## Finding a crystal with a target minimum direct gap among crystals that contain phosphorus

Among 10 crystals that contain phosphorus, we want one with a minimum direct gap of 2.22 eV, give or take 0.05 eV. The calculations use PBE0@PBE in GPAW and treat one candidate per run. The crystal structures were relaxed beforehand with PBEsol, a different method from the one used for these values. For every candidate, the mean atomic mass is known beforehand and given below.

```json
[
  {"candidate": "Al4AsP3", "structure": "Cm", "mean atomic mass (u)": 34.5},
  {"candidate": "GaBSbP", "structure": "P3m1", "mean atomic mass (u)": 58.3},
  {"candidate": "Na4HgP2", "structure": "R-3m", "mean atomic mass (u)": 50.6},
  {"candidate": "Al3AsP2", "structure": "Imm2", "mean atomic mass (u)": 36.3},
  {"candidate": "Al5InAs3P3", "structure": "P1", "mean atomic mass (u)": 47.3},
  {"candidate": "Ga3SbAsP", "structure": "Cm", "mean atomic mass (u)": 72.8},
  {"candidate": "Al2Ga3Sb3P2", "structure": "Cm", "mean atomic mass (u)": 69.0},
  {"candidate": "Li5PO", "structure": "F-43m", "mean atomic mass (u)": 11.7},
  {"candidate": "InBSbP", "structure": "P3m1", "mean atomic mass (u)": 69.6},
  {"candidate": "YGaP2", "structure": "P3m1", "mean atomic mass (u)": 55.1}
]
```

Earlier results for crystals that contain phosphorus show that those with a higher mean atomic mass mostly have a smaller minimum direct gap. This guides which candidate to try next.

1. We start with Al3AsP2, which gives 2.92 eV.
2. The target lies below this result, so the search continues with Al2Ga3Sb3P2, which has a higher mean atomic mass of 69.0 u. It yields 1.67 eV.
3. From a straight line through the last two points, the target should lie near a mean atomic mass of 54.6 u. Among the remaining candidates, YGaP2 (55.1 u) is closest, and it yields 2.42 eV.
4. A straight line through the last two results puts the target at a mean atomic mass of about 58.8 u. Of the candidates left, GaBSbP comes nearest (58.3 u), and it gives 2.21 eV.

This crystal therefore meets the target of 2.22 eV, and the search is complete after four runs.